A formation energy of -0.6473 eV/atom, within 0.1000 eV/atom, is the target. The 12 candidates are crystals of three elements, and each is calculated individually with MACE-MPA-0+D3(BJ) in MACE 0.3.16.

For each candidate, the volume per atom is available from earlier calculations. The table that follows gives these values.

| candidate | structure | volume per atom (Å³) |
|---|---|---|
| Zn5PbS6 | P3m1 | 21.3 |
| NaSbO3 | R-3 | 12.9 |
| LiHO | Cmcm | 7.6 |
| In4Sb3P | P-43m | 32.3 |
| AlGaSe3 | Pmn2_1 | 25.8 |
| GeSnSe4 | P-42_1m | 25.3 |
| MgSnO3 | R32 | 11.4 |
| Cd3S3O10 | P2_1 | 13.7 |
| LaAlO3 | Imma | 10.9 |
| ZrSnO4 | I4_1/amd | 13.6 |
| TiSn4S10 | P-3m1 | 21.5 |
| Y2Sc3N5 | C2/m | 12.6 |

Earlier results for crystals of three elements show that those with a larger volume per atom mostly have a higher formation energy. This guides the choice of candidates. The first candidate is NaSbO3. Its formation energy comes out as -1.8887 eV/atom. A result that is too low calls for a larger volume per atom. The candidate TiSn4S10 has 21.5 Å³. It yields -0.7002 eV/atom. This crystal is therefore the one that was sought.